# Screening crystals of space group Imm2 by minimum optical phonon frequency

Using PBEsol in VASP 6.6.1, I calculated the minimum optical phonon frequency for one candidate at a time, to find which of 11 crystals of space group Imm2 reaches 77 cm⁻¹ within 7 cm⁻¹.

From earlier calculations, the bulk modulus of every candidate is already known. The values are as follows.

| candidate | bulk modulus (GPa) |
|---|---|
| SrSc2TiO6 | 131.9 |
| AlGa2AsN2 | 127.9 |
| AlGa2As3 | 70.5 |
| AlIn2As2P | 64.8 |
| NbMoN2 | 358.1 |
| Al3SbAsP | 69.0 |
| CdHg2S3 | 60.6 |
| TiMoP2 | 192.4 |
| GaB2P3 | 132.8 |
| Cd2HgS3 | 60.8 |
| ZnCdHgSe3 | 55.7 |

The search was guided by a trend seen in earlier results for crystals of space group Imm2, namely that a higher bulk modulus mostly comes with a higher minimum optical phonon frequency.

The first candidate was Cd2HgS3, for which the minimum optical phonon frequency came out as 32 cm⁻¹. That is too low, so I took a crystal with a higher bulk modulus next: AlGa2AsN2, with a bulk modulus of 127.9 GPa. It gave 102 cm⁻¹. The result being too high, the next candidate was AlGa2As3, which has a lower bulk modulus (70.5 GPa). It gave 74 cm⁻¹. This crystal is therefore the one sought, found after three runs.